### Finding the biaxial strain in the (100) plane at which RbAlPBr (Cc) reaches a target mean nearest-neighbour distance

The task is to find the biaxial strain in the (100) plane at which RbAlPBr (Cc) has a mean nearest-neighbour distance of 2.674 Å, to within 0.001 Å. Calculations with PET-MAD-S 1.6, performed in UPET, provide the answer. Each run must use one of the following settings: 0, +0.5, +1 and +1.5 %.

We begin at +1.5 % and obtain 2.679 Å. It is known that stretching a crystal usually moves its atoms apart. With the present value too high, the search therefore continues with +0.5 %, and the result is 2.669 Å. A linear estimate from the last two runs places the target near +1.00 %. We therefore run at +1 %, the closest setting available, and obtain 2.674 Å. The result falls within the tolerance, and the search stops after three runs.